### Searching single layers for a target electron affinity

To find which of 15 single layers reaches an electron affinity of 3.04 eV within 0.09 eV, the candidates are calculated one after another with SIESTA 5.4.2 at the vdW-DF-C09 level.

The band gap of each candidate is known from earlier calculations and is listed in the following table.

| candidate | band gap (eV) |
|---|---|
| MoSe2 | 1.550 |
| SnO | 2.996 |
| CdI2 | 2.717 |
| ZrHf2S6 | 1.012 |
| MgI2 | 3.711 |
| PbBi2Te4 | 1.128 |
| GeSe | 1.172 |
| In2SeS | 1.820 |
| BN | 4.554 |
| WMoSe4 | 1.575 |
| GaS | 2.700 |
| MoTe2 | 1.125 |
| SnBi2Te4 | 0.874 |
| YIO | 3.476 |
| PtSe2 | 1.306 |

For single layers, earlier results show that the band gap and the electron affinity mostly move in opposite directions, with a larger band gap usually coinciding with a smaller electron affinity, and the search made use of this. PbBi2Te4 is taken as the first candidate and yields 4.31 eV. As the result exceeds the target, the search turns to a crystal with a larger band gap, namely GaS (2.700 eV), and obtains 3.50 eV. On a linear estimate from the two latest results, the target corresponds to a band gap of roughly 3.593 eV, so YIO (3.476 eV), the closest of those left, is calculated next and yields 2.83 eV. The linear estimate points to a band gap of about 3.233 eV, and among the crystals still available SnO, at 2.996 eV, lies closest. It gives 2.26 eV. Contrary to the guiding rule, the result for SnO lies further from the target, so factors other than the band gap also play a part. As the result falls short of the target, the search turns to a crystal with a smaller band gap, namely CdI2 (2.717 eV), and obtains 3.09 eV. This crystal is therefore the one that was sought, and the search ended there.